We ask at which biaxial strain in the (010) plane the volume per atom of ScTaPb2O6 (Amm2) reaches 14.48 Å³, within 0.04 Å³, and answer with SevenNet-l3i5 calculations in SevenNet 0.13.0. Runs are available at 0, +1.2, +2.4 and +3.6 % and at no other setting.

We start at 0 % and obtain 14.22 Å³. With the value too low, the study turns to the side that the physics favours, because stretching a crystal usually gives it more volume. It runs +1.2 % and obtains 14.46 Å³. That meets the target of 14.48 Å³ within the tolerance, and the search stops after two runs.